Here we look for a crystal with a density of 5.108 g/cm³, within 0.200 g/cm³, among 10 crystals of three elements. One candidate at a time is calculated with SevenNet-0 using SevenNet 0.13.0.

The following table shows the mean atomic mass of each candidate, known in advance.

| candidate | structure | mean atomic mass (u) |
|---|---|---|
| Mg3SbN | Pm-3m | 42 |
| MgCo2O3 | Imm2 | 32 |
| Fe7NiPt8 | Cmmm | 126 |
| MgZn3O4 | Pmn2_1 | 36 |
| HfPbS3 | Pnma | 96 |
| ZrNbO4 | Pmmm | 41 |
| Ni2AuSn3 | P6_3/mmc | 112 |
| ZrTaO4 | I4_1md | 56 |
| LiGa2Pt | Heusler | 85 |
| Ni6Si2Ge | P-62m | 53 |

Earlier results for crystals of three elements show that those with a higher mean atomic mass mostly have a higher density. We can use this to guide the choice.

First on the list is ZrTaO4, which gives a density of 7.321 g/cm³. The value lies above the target. A crystal with a lower mean atomic mass is therefore next: MgCo2O3, whose mean atomic mass is 32 u. It gives 4.296 g/cm³. Next, we draw a straight line through the last two results. It meets the target near a mean atomic mass of 38 u, so we take MgZn3O4, the closest remaining candidate at 36 u, and get 4.777 g/cm³. That falls short, so the next candidate is ZrNbO4, with a higher mean atomic mass of 41 u. Its result is 5.353 g/cm³. After four runs, it is time to take stock. The rule behind the search, together with the results we have, places the wanted mean atomic mass between 36 u and 41 u. No candidate that is still untried lies in that range. Of everything computed, ZrNbO4 came nearest, at 5.353 g/cm³.